**Selecting among films that contain arsenic by work function**

This section follows a search through 10 films that contain arsenic for a work function of 3.83 eV, with a tolerance of 0.05 eV, where each candidate was calculated in turn with PBEsol in GPAW.

Known from earlier work, the mean nearest-neighbour distance of each candidate appears in the table below.

| candidate | crystal structure | film | mean nearest-neighbour distance (Å) |
|---|---|---|---|
| ZnGeAsP(11-20) | R3m | 5.9 Å | 2.3198 |
| YAs(001) | rock salt | 5.8 Å | 2.8399 |
| NbAsP(100) | C2/m | 7.9 Å | 2.4241 |
| ZrAs2(001) | Pnma | 4.5 Å | 2.6216 |
| GaCuPtAs(11-20) | P3m1 | 7.6 Å | 2.4059 |
| As3P(10-11) | R-3m | 21.7 Å | 2.4072 |
| Mo2AsP(100) | Pmn2_1 | 9.8 Å | 2.4213 |
| Nb2AsP(010) | Imm2 | 8.5 Å | 2.5058 |
| NiAs(11-20) | – | 7 Å, Ni at the surface | 2.3292 |
| Ni2BiAs(11-20) | P-6m2 | 3.8 Å | 2.3622 |

Earlier results for films that contain arsenic show that those with a larger mean nearest-neighbour distance mostly have a smaller work function, and this guided the choice of candidates.

Starting with Nb2AsP(010), the calculation yields 4.63 eV.

Since the result lies above the target, the next candidate has a larger mean nearest-neighbour distance. It is YAs(001), at 2.8399 Å, and it gives 3.84 eV.

That matches 3.83 eV within the tolerance, so this crystal is the one being looked for.